This memo sets out a search among 10 films with (010) faces for an ionisation energy of 5.33 eV within 0.10 eV, calculating one candidate at a time with PW91 in GPAW. The crystal structures were relaxed beforehand with PBEsol.

Values of band gap from earlier calculations are available for all candidates and are given here.

```
candidate	crystal structure	film	band gap (eV)
GeSnO4(010)	Cmmm	6.6 Å	1.332
SnSiO4(010)	Cmmm	6.4 Å	1.617
Al3GaSb3P(010)	Cm	4.2 Å	1.538
In6Sb2AsP3(010)	Cm	6.5 Å	0.529
Si5Sn(010)	Imm2	5.9 Å, H-capped	1.138
SnPb2TeSe2(010)	Immm	13.1 Å	0.437
Si3Ge2Sn(010)	Imm2	8.1 Å, H-capped	0.890
Si3GeSn2(010)	Imm2	8.3 Å, H-capped	0.771
In3As2P(010)	Imm2	12.8 Å	0.814
Nb2O5(010)	Pmmn	19.3 Å	0.947
```

Past results for films with (010) faces suggest that a larger band gap mostly means a higher ionisation energy, and this is used to guide the search.

The first calculation, for Si3GeSn2(010), yields 4.36 eV. Next comes Si5Sn(010), chosen for its larger band gap of 1.138 eV because the last result was too low, and it yields 4.41 eV. The value falls short of the target. We therefore moved to Al3GaSb3P(010), whose band gap is larger at 1.538 eV, and obtained 5.07 eV. From the last two results, a linear estimate puts the target at a band gap of roughly 1.696 eV. Among those left, SnSiO4(010) is nearest with 1.617 eV. It yielded 7.43 eV. Outcome: no match found. The guiding rule, taken together with the results so far, places the band gap of the required crystal between 1.538 eV and 1.617 eV. No untried candidate lies in that interval. Closest result recorded: Al3GaSb3P(010), with 5.07 eV.